We look for the share of Sc replaced by In that gives ScN (zinc blende) a band gap of 4.00 eV, within 0.10 eV, using PBE0 calculations in VASP. Structures were not relaxed with the method used here but earlier, with PBE. Keep in mind that calculations are possible at 0, 25, 50, 75 and 100 % only.

The first run, at 0 %, gives 4.36 eV. Since the starting setting was an extreme one and its result came out too high, the search can only move in one direction. Trying 50 % gives 2.93 eV. With the target between the values at 0 % and 50 %, a run at 25 %, which lies between them, gives 4.03 eV. This result lies within the tolerance, and the search ends here.